I ran HSE06 in VASP 6.6.1 to find the share of Zr replaced by Hf at which ZrSe2 (Pca2_1) reaches a band gap of 1.394 eV. The tolerance was 0.006 eV. I took structures that had already been relaxed with r2SCAN. At the moment the only settings I can compute are 0, 25, 50, 75 and 100 %.

At 0 %, the first result is 1.319 eV. Since the first run already used a setting at the end of the range, there was nowhere to go but back. Its value had been too low. I moved to 50 %. That run gives 1.390 eV. That result meets the target within the tolerance. No further runs are needed.